# Tuning the ionisation energy of Ga3AlAs4 (Cm) by thickness of a film with (010) faces

The question is which thickness of a film with (010) faces gives Ga3AlAs4 (Cm) an ionisation energy of 5.74 eV, within 0.02 eV. It was answered by calculations with HSE06@PBE in GPAW 26.7.0. The geometries used here come from an earlier relaxation with PBE, not with the method that produced the tabulated values. Bear in mind that we can only look at 4.1, 6.1, 8.1 and 10.2 Å, since those are the settings for which runs can be done here.

The search begins at 10.2 Å, which gives 5.55 eV. The first run sat at one end of the available settings and its value came out too low. That leaves only the settings on one side, so the next run uses 6.1 Å, which gives 5.73 eV. This is within the tolerance of the target, so the search stops here after two runs.